## Which of the films that contain oxygen comes closest to the wanted electron affinity

The question here is which of 15 films that contain oxygen has an electron affinity of 6.80 eV, within 0.10 eV, where the electron affinity is calculated with LDA in VASP 6.6.1 one candidate at a time. These calculations start from structures that had already been relaxed with PBE.

Earlier calculations already give the band gap of each candidate, as listed in the table below.

\begin{tabular}{lrrr}
\hline
candidate & crystal structure & film & band gap (eV) \\
\hline
MgSiO3(11-20) & R3c & 4.9 Å & 3.125 \\
ZrHfO4(001) & P2\_1/c & 8.1 Å & 3.201 \\
GeO2(110) & rutile & 9.5 Å & 1.143 \\
MgSnO3(11-20) & R-3 & 10.7 Å & 1.180 \\
InCuO2(11-20) & P6\_3/mmc & 8.4 Å & 0.207 \\
HfSiO4(110) & F-43m & 5.9 Å & 4.389 \\
ZnSnO3(0001) & R-3 & 9.5 Å & 1.883 \\
Li2Nb2SO5(10-11) & – & 9 Å, S at the surface & 2.372 \\
LaBO3(010) & P2\_1/m & 10.3 Å & 3.669 \\
Na4ZrCO6(100) & C2 & 14.0 Å & 2.926 \\
CdPdO2(110) & Pmna & 5.3 Å & 0.621 \\
InHO2(110) & Pmn2\_1 & 13.6 Å & 1.281 \\
ZrSiO4(001) & I4\_1/a & 10.6 Å & 3.946 \\
Si2SO3(0001) & – & 7 Å, S at the surface & 2.629 \\
ScInCdO4(11-20) & R3m & 8.7 Å & 1.360 \\
\hline
\end{tabular}

Among films that contain oxygen, a larger band gap has mostly gone together with a smaller electron affinity in earlier results. We use this to choose the next candidate.

1. The search begins with ZrSiO4(001), at 3.78 eV.
2. Below target. A candidate with a smaller band gap is taken: GeO2(110), band gap = 1.143 eV, giving 6.83 eV.

This is the crystal we were looking for, so the search ends here, after two runs.